On finding a specified Debye temperature among crystals of two elements

This section searches 13 crystals of two elements for a Debye temperature of 900.9 K within 30.0 K, calculating one candidate at a time with PBEsol+D3 in SIESTA. For each candidate, the table below gives the volume per atom obtained in previous calculations.

```
candidate     structure  volume per atom (Å³)
AlN           rock salt                 8.246
KH            rock salt                21.584
ZnO         zinc blende                11.697
Li2S           P6_3/mmc                15.093
Li2S       antifluorite                14.839
GaSb        zinc blende                28.584
AlN            wurtzite                10.410
Li2S               Pnma                13.660
ZnO           rock salt                 9.397
MgO         zinc blende                12.093
AlN           NiAs type                 8.450
AlP         zinc blende                20.461
ZnS         zinc blende                19.137
```

In earlier results for crystals of two elements, the volume per atom and the Debye temperature mostly move in opposite directions, a larger volume per atom corresponding to a lower Debye temperature. This trend directs the search.

The first calculation, for MgO, yields a Debye temperature of 551.0 K.

This is too low, so a crystal with a smaller volume per atom is taken next: AlN (rock salt), with a volume per atom of 8.246 Å³. It gives 1245.4 K.

The last two results, connected by a straight line, point to a volume per atom of about 10.155 Å³. The next candidate is therefore AlN (wurtzite), whose volume per atom of 10.410 Å³ is closest. Its result is 911.4 K.

Since this crystal matches the target of 900.9 K, the search concludes with it.